**Selecting a crystal from crystals of three elements by its volume per atom**

In this protocol the volume per atom of 11 crystals of three elements is calculated one crystal after the other with Stillinger-Weber in LAMMPS 22 Jul 2025 until one of them reaches 32.030 Å³ within 0.200 Å³. Already available for every candidate is the mean atomic mass, listed in the following table.

| candidate | structure | mean atomic mass (u) |
|---|---|---|
| Zn5Cd2Te7 | R3m | 103.2 |
| Cd2TeS | Cm | 96.1 |
| Zn2CdSe3 | Cm | 80.0 |
| Zn7Se5S2 | R3m | 65.5 |
| Cd5Te4S | Imm2 | 110.5 |
| Cd6Se5S | P3m1 | 91.8 |
| CdHg2S3 | P3m1 | 101.6 |
| Cd4Se3S | Pm | 89.8 |
| Cd4HgSe5 | P6_3mc | 104.5 |
| Cd2TeS | Pmn2_1 | 96.1 |
| Cd3HgSe4 | Pc | 106.7 |

The choice of candidate follows a trend seen in earlier results for crystals of three elements: where the mean atomic mass is higher, the volume per atom is mostly larger as well.

For Zn2CdSe3, with which the search opens, the result is 24.285 Å³. The result is below the target, so we continue with Cd5Te4S, a candidate with a higher mean atomic mass (110.5 u), and obtain 31.948 Å³. With this value inside the tolerance, the crystal sought has been found, and the search ends after two runs.